**Search over biaxial strain in the (100) plane for a set density in Sc2Ge2O7 (C2/m)**

For Sc2Ge2O7 (C2/m), the question is which biaxial strain in the (100) plane gives a density of 4.221 g/cm³, to within 0.010 g/cm³. It is answered with PBEsol calculations in the unnamed plane-wave code. Only the following settings can be calculated: -3, -1.5, 0, +1.5 and +3 %.

The first run, at +3 %, gives 4.113 g/cm³. So far the value is too low. It is known that stretching a crystal usually lowers its density. Accordingly, +1.5 % is tried next and gives 4.163 g/cm³. The straight line through the two most recent runs meets the target at about −0.2 %. At 0 %, the nearest setting, the result is 4.220 g/cm³. The result is close enough to the target, and no further runs are needed.